Among 11 crystals of space group P4mm, we look for a transverse speed of sound of 3.66 km/s, within 0.08 km/s. Calculations with MACE-MPA-0 in MACE test the candidates one after another.

Below is the volume per atom of each candidate, taken from earlier calculations.

| candidate | volume per atom (Å³) |
|---|---|
| BaZrAl4Au4 | 20.740 |
| SrTaRu2Si2 | 19.779 |
| BaSrHfSnO6 | 14.370 |
| NiCuPtMo9 | 14.922 |
| NiPd | 13.260 |
| MnAl2Mo3 | 14.593 |
| Al3NiRhRu | 13.090 |
| ZnPdRuPb | 16.907 |
| Ta4CBr | 17.004 |
| ZrTi2TaN4 | 10.696 |
| Ti2CuAg | 15.945 |

A rule from earlier results applies to crystals of space group P4mm. Those with a larger volume per atom mostly have a lower transverse speed of sound. So the volume per atom guides the choice. First up: NiCuPtMo9, with a transverse speed of sound of 2.31 km/s. This falls short. A smaller volume per atom should help, so ZrTi2TaN4 is tried. Its volume per atom is 10.696 Å³, its result 3.67 km/s. This is within the tolerance. It is the crystal we were looking for.